Among 9 films with (0001) faces that contain phosphorus, the aim was to find one with a minimum direct gap of 0.470 eV, within 0.040 eV. Each candidate was calculated separately with PBE in VASP. For each candidate, the mean nearest-neighbour distance was known from earlier calculations. The values were as follows.

| candidate | crystal structure | film | mean nearest-neighbour distance (Å) |
|---|---|---|---|
| SrCdPbP2(0001) | – | 15 Å, Pb at the surface | 2.84 |
| SrZnCdP2(0001) | – | 15 Å, Zn at the surface | 2.71 |
| B6P(0001) | R-3m | 7.9 Å | 1.73 |
| GaP(0001) | R-3m | 6.4 Å | 2.28 |
| SrMgCdP2(0001) | – | 15 Å, Mg at the surface | 2.73 |
| Ge15P2N18(0001) | – | 8 Å, P at the surface | 1.84 |
| SrCd2P2(0001) | P-3m1 | 14.6 Å | 2.73 |
| K3P(0001) | P6_3/mmc | 15.2 Å | 3.35 |
| Na3P(0001) | P6_3/mmc | 13.2 Å | 2.90 |

Since earlier results for films with (0001) faces that contain phosphorus mostly paired a larger mean nearest-neighbour distance with a smaller minimum direct gap, this was used to decide which candidate to try.

1. I started with K3P(0001), which gave 0.334 eV.
2. Since the result was below the target, I moved to a smaller mean nearest-neighbour distance and took Na3P(0001) (2.90 Å). This gave 0.463 eV.

This matched the target of 0.470 eV, and the search was stopped.